# The band gap of crystals that contain zinc and the selection of a candidate

In this section, 12 crystals that contain zinc were searched for one with a band gap of 2.5 eV to within 0.1 eV. The runs were made one after another with HSE06 in VASP. All structures used here had first been relaxed with PBE.

The mean atomic mass of each candidate was already known and is listed in the following table.

| candidate | structure | mean atomic mass (u) |
|---|---|---|
| ZnS | zinc blende | 48.72 |
| ZnCuTe2 | Pmc2_1 | 96.03 |
| ZnSnO3 | R3c | 46.42 |
| MgZnO2 | Pmn2_1 | 30.42 |
| ZnCdHgTe3 | P3m1 | 126.86 |
| MgZn2O3 | P3m1 | 33.84 |
| Mg3ZnO4 | P4/mmm | 25.29 |
| Mg3ZnSi4N8 | P1 | 22.67 |
| ScZn2CuSe4 | I-42m | 69.39 |
| ZnCdSn2O6 | R3 | 51.12 |
| ScZnInC2 | P-4m2 | 49.84 |
| ZnHgSiS4 | I-4 | 60.33 |

Earlier results for crystals that contain zinc had shown that those with a higher mean atomic mass mostly had a smaller band gap, and this guided the choice.

The first crystal calculated was MgZnO2. Its band gap came out at 3.5 eV. The result exceeded the target, and a candidate with a higher mean atomic mass was chosen, ZnCdSn2O6 at 51.12 u. This gave 2.7 eV. A straight line through the two most recent results met the target at a mean atomic mass of about 56.30 u. Since ZnHgSiS4 came nearest with 60.33 u, it was taken next and gave 2.8 eV. The result for ZnHgSiS4 moved away from the target, against the rule of thumb, so the mean atomic mass was not all that counted. The search went on. As the value was above the target, ZnCuTe2 was calculated next, having a higher mean atomic mass, 96.03 u. It gave 0.0 eV. By a linear estimate through the last two results, the target lay at a mean atomic mass of about 64.16 u. Of those not yet calculated, ScZn2CuSe4, at 69.39 u, came closest. It gave 2.5 eV. With this, the crystal in question had been found, and the search concluded.